This page records a search among 16 point defects in crystals that contain nitrogen for a maximum gap near the Fermi level of 1.166 eV (tolerance 0.100 eV). Calculations were done one by one with r2SCAN in VASP. Earlier calculations already give the distance to the site's neighbours for all candidates. Here they are:

| candidate | crystal structure | defect | mean distance to neighbours (Å) |
|---|---|---|---|
| SiGe5N8 | I-4 | 12.5% O | 1.946 |
| AlGa2As2N | I-4m2 | Pb-doped, cell of 30 atoms | 2.498 |
| InAlN2 | P3m1 | C-doped, cell of 36 atoms | 2.047 |
| Al2InN3 | Cmc2_1 | Ge-doped, cell of 24 atoms | 1.907 |
| YSc2In2N5 | R3m | 16.7% Zr | 2.261 |
| Y3InN4 | R-3m | Sn-doped, cell of 32 atoms | 2.339 |
| Si2GeN4 | spinel | C-doped, cell of 28 atoms | 1.917 |
| ZnN2O6 | Pa-3 | As-doped, cell of 36 atoms | 1.641 |
| AlBN2 | Pmc2_1 | Cd-doped, cell of 32 atoms | 2.106 |
| SiGe4SnN8 | Pm | 12.5% S | 2.373 |
| ScAlN2 | P3m1 | O-doped, cell of 36 atoms | 2.015 |
| Mg3ZnSi4N8 | P1 | 6.25% O | 1.727 |
| Ge2SiN4 | I-42d | B-doped, cell of 28 atoms | 1.597 |
| Al4PN3 | Pm | C-doped, cell of 32 atoms | 1.916 |
| YSc3Al2N6 | Cm | 16.7% C | 2.314 |
| Ti2N2O | Cmc2_1 | P-doped, cell of 30 atoms | 2.391 |

For point defects in crystals that contain nitrogen, earlier results point to a pattern: a larger distance to the site's neighbours usually comes with a smaller maximum gap near the Fermi level. That is what I went by here.

1. I started with Ge-doped Al2InN3, which gives 1.491 eV.
2. Above the target, so I went to a larger distance to the site's neighbours. O-doped ScAlN2 (2.015 Å) gives 3.469 eV.
3. O-doped ScAlN2 broke the rule of thumb, moving away from the target, so distance to the site's neighbours is only a rough guide. The search continued. To bring the value down I chose Pb-doped AlGa2As2N, with a larger distance to the site's neighbours (2.498 Å). It gives 0.372 eV.
4. From a linear estimate over the last two runs, the distance to the site's neighbours should be about 2.374 Å. The closest remaining candidate is SiGe4SnN8 with 12.5% S at 2.373 Å, which gives 1.177 eV.

This is the crystal I was looking for, so the search ends here.